For Ba2ZrTaO6 (P4/mmm), runs with MACE-MPA-0 in MACE 0.3.16 search for the strain along [100] under uniaxial stress that brings the volume per atom to 14.738 Å³, within 0.020 Å³. Runs are possible only at -2, -1, 0, +1 and +2 %.

Starting at 0 % yields 14.772 Å³. It is known that stretching a crystal usually gives it more volume. With the current value too high, that points to -2 %, and the run there gives 14.622 Å³. Between -2 % and 0 % the target is crossed. A run at -1 %, in between, gives 14.696 Å³. Neither -1 % nor 0 % hits the target of 14.738 Å³ within the tolerance, although the two neighbouring settings bracket it. With 14.772 Å³, 0 % comes closest. On a straight line between their results, the target falls at about -0.4 %.